# Finding the number of layers that gives CaH2O2 (P-3m1) a desired electron affinity

To find out which number of layers gives CaH2O2 (P-3m1) an electron affinity of 1.254 eV, within 0.006 eV, we carry out a series of PBE+D3(BJ) calculations in Quantum ESPRESSO 7.5. Calculations are available only at the following settings: 1, 2, 3 and 4 layers.

The first run, at 3 layers, gives 1.141 eV. The value is below the target, but a single run does not show the direction, so we try 4 layers next and obtain 1.137 eV. The result moved the wrong way, so the next run lies on the other side, at 2 layers, and gives 1.166 eV. We are closer but not there yet, so the next run goes further, to 1 layer. It yields 1.250 eV. This is close enough to 1.254 eV to end the search, which took four runs in total.